The question is this. At which strain along [001] under uniaxial stress does the band gap of AlInP2 (P-4m2) reach 2.27 eV, within 0.01 eV? We answer it with calculations using G0W0@PBE in ABINIT. Before these calculations, each structure had been relaxed with PBEsol. Only a fixed set of settings can be run: -1, -0.5, 0, +0.5 and +1 %.

Our first run is at 0 %. It yields 2.25 eV.

This falls short of the target. A single run cannot tell us which way to move, so we add a run at +0.5 %. It gives 2.23 eV.

From the last two points, a straight line predicts the target at roughly -0.50 %. At -0.5 %, the nearest available setting, we get 2.27 eV.

At -0.5 % we obtain 2.27 eV, and the target is met. In total the search took three runs.